This section describes how I searched for the pressure at which the mean nearest-neighbour distance of Ga2B2AsN3 (Pmm2) equals 1.725 Å within 0.001 Å, with calculations at the rVV10 level in the unnamed plane-wave code. Only 0, 1, 2, 3 and 4 GPa can be used as settings.

Starting at 0 GPa, I obtain 1.728 Å. At this point the result was too high. It is known that pressure usually brings the atoms closer together, so the next run used 1 GPa and gave 1.725 Å. The value is within the tolerance, so the search was complete after two runs.